I want to find, among 11 crystals of space group R3m, one with a minimum optical phonon frequency of 102.7 cm⁻¹, within 6.0 cm⁻¹. I compute the candidates one after another with PET-OMAD-S+D3(BJ) in UPET. For each candidate the volume per atom is available from earlier calculations and is listed here.

| candidate | volume per atom (Å³) |
|---|---|
| Al5AsP4 | 20.40 |
| Zn5TeS4 | 20.20 |
| AlInO3 | 10.77 |
| InAs3Se3S3 | 20.46 |
| Si4SnC5 | 11.20 |
| TiSi3C4 | 10.77 |
| Sb2Te2S | 26.97 |
| SnPbSb2 | 37.76 |
| WPBr | 18.06 |
| As2Te2Se | 23.92 |
| Al4In3As4P3 | 23.28 |

I guide the choice by a trend seen in earlier results for crystals of space group R3m: those with a larger volume per atom mostly have a lower minimum optical phonon frequency. For the first candidate, Al5AsP4, the result is 56.0 cm⁻¹. With the result below the target, I go to a smaller volume per atom and calculate Si4SnC5 (11.20 Å³). It gives 97.4 cm⁻¹. That matches the target of 102.7 cm⁻¹ within the tolerance, and I stop after two runs.